Goal: a formation energy of 0.6411 eV/atom, within 0.0800 eV/atom. Candidates: 12 crystals that contain germanium. Method: PBEsol+D3 in GPAW, one candidate per run.

The table lists the mean nearest-neighbour distance for each candidate. These values come from earlier calculations.

```
candidate          mean nearest-neighbour distance (Å)
Si3Ge2SnC2 (P3m1)                               2.0681
Ca6GeSnO2 (Fm-3m)                               2.5432
CdGeP2 (I-42d)                                  2.3727
SiGe5Sn2 (P3m1)                                 2.4832
GeSeS (P3m1)                                    2.4633
Ba3GeO (Pm-3m)                                  2.8715
Si2GeC (Pmm2)                                   2.0718
MgGeAs2 (P3m1)                                  2.4312
Zn2GeSnAs4 (I-4)                                2.4403
ZnGeN2 (R-3m)                                   2.0673
GeSn2C (Pmm2)                                   2.2294
SiGeC6 (P-4m2)                                  1.6962
```

For crystals that contain germanium, a larger mean nearest-neighbour distance mostly means a lower formation energy. We use this to choose the next candidate.

We calculate MgGeAs2 first. It gives -0.1187 eV/atom. The result is below the target. Next: a crystal with a smaller mean nearest-neighbour distance, namely Si2GeC (2.0718 Å). Result: 0.3733 eV/atom. Since the result is too low, we choose a crystal with a smaller mean nearest-neighbour distance. This is ZnGeN2, at 2.0673 Å. Its result is -0.0272 eV/atom. The result for ZnGeN2 moved away from the target. This goes against the rule of thumb. So mean nearest-neighbour distance is not all that counts. The search goes on. Since the result is too low, we choose a crystal with a smaller mean nearest-neighbour distance. This is SiGeC6, at 1.6962 Å. Its result is 0.6303 eV/atom. So this is the crystal we were looking for.